The task is to find the pressure that gives MgZn5S6 (Cm) a minimum direct gap of 4.28 eV, to within 0.03 eV. The runs use GLLB-SC in GPAW 26.7.0. All structures were taken after a relaxation with PBE. Calculations are available only at the following settings: 0, 2, 4, 6 and 8 GPa.

We start at 0 GPa and obtain 3.77 eV.

The opening run took the outermost setting and fell short of the target. This leaves a single direction open. Moving to 2 GPa gives 3.92 eV.

From the last two runs, a linear estimate gives about 6.8 GPa. The closest available setting, 6 GPa, yields 4.18 eV.

Drawing a straight line through the last two results puts the target near 7.5 GPa. At the nearest setting, 8 GPa, the result is 4.29 eV.

This lies within the tolerance of the target, so the search ends after four runs.